Adjusting pressure to reach a target volume per atom for LaS (rock salt)

Using r2SCAN in GPAW, I search for the pressure that gives LaS (rock salt) a volume per atom of 23.96 Å³, with a tolerance of 0.08 Å³. Only the following settings can be used for a run: 0, 2, 4 and 6 GPa.

The first run, at 0 GPa, gives 25.52 Å³. The value so far is too high. Since pressure lowers the volume per atom, I moved to 2 GPa, which gave 24.96 Å³.

From the last two runs, a linear estimate gives roughly 5.6 GPa. I use 6 GPa, as close as the settings allow, and get 24.00 Å³. That is within the tolerance, so the search stops here.